This search looks for the strain along [0001] under uniaxial stress at which the volume per atom of GaInCu2O4 (P-6m2) equals 12.880 Å³ within 0.004 Å³. Each run is a BLYP+D3(BJ) calculation in SIESTA. Runs are possible at -0.75, 0, +0.75 and +1.5 %, and at no settings outside this list.

My first run is at 0 % and gives 12.849 Å³. So far the result has been too low. Stretching a crystal usually gives it more volume, which is why I chose +0.75 % for the next run. The result was 12.881 Å³. This result is close enough to the target of 12.880 Å³, and I end the search after two runs. Exactly 12.880 Å³ would lie at about +0.727 %, interpolated between the runs.